# Which of the crystals that contain magnesium has the wanted transverse speed of sound?

Which of 17 crystals that contain magnesium has a transverse speed of sound of 2.652 km/s, within 0.080 km/s? We calculate the transverse speed of sound with rigid-ion Morse in LAMMPS 22 Jul 2025, one candidate at a time.

The mean atomic mass of each candidate is already known and is listed below.

| candidate | structure | mean atomic mass (u) |
|---|---|---|
| Mg4ZrSnO8 | F-43m | 31.08 |
| Mg4SiGeO8 | F-43m | 23.28 |
| Mg2SiGeO6 | C2/m | 24.53 |
| Mg2SnO4 | Imma | 33.05 |
| Mg4Zn3O7 | Imm2 | 28.95 |
| Mg3ZnSi2O8 | R-3m | 23.03 |
| MgZn2O3 | P3m1 | 33.84 |
| Mg3CoO4 | Pm | 24.48 |
| Mg4TiSiO8 | P3m1 | 21.51 |
| Mg2SiGeO6 | Cm | 24.53 |
| Mg4SiGeO8 | P3m1 | 23.28 |
| MgCo3O4 | Cm | 33.14 |
| Mg2ScAl3O8 | R-3m | 21.61 |
| Mg2Zn3O5 | I-4m2 | 32.47 |
| Mg2ZrSiO6 | R3 | 26.39 |
| MgSc2GeO6 | P2_1/c | 28.28 |
| MgSiO3 | R32 | 20.08 |

We can use a trend from earlier results for crystals that contain magnesium: those with a higher mean atomic mass mostly show a lower transverse speed of sound.

Mg3CoO4 is the first candidate. Its result is 2.977 km/s.

The result is too high. Going to a higher mean atomic mass leads us to Mg2ZrSiO6 (mean atomic mass 26.39 u), with a result of 4.217 km/s.

This goes against the rule: Mg2ZrSiO6 is further from the target, not closer. The mean atomic mass evidently does not decide everything, and the search goes on. Since the result is above the target, the next candidate should have a higher mean atomic mass. We choose MgZn2O3 (33.84 u), which gives 2.715 km/s.

MgZn2O3 meets the target with 2.715 km/s, after three runs.